Search over share of Cl replaced by I for a chosen band gap of RbCl (rock salt)

This section searches for the share of Cl replaced by I at which RbCl (rock salt) has a band gap of 3.975 eV, within 0.060 eV. The runs use PBEsol in VASP. No values are stored for settings other than 0, 25, 50, 75 and 100 %.

First, at 25 %: 4.318 eV. Too high so far. A single point cannot tell which way the value moves, so another run is made at 50 %, giving 4.083 eV. The change went the right way and fell short, so the search continues to 75 %, where the result is 3.942 eV. This is within the tolerance, so the search ends here.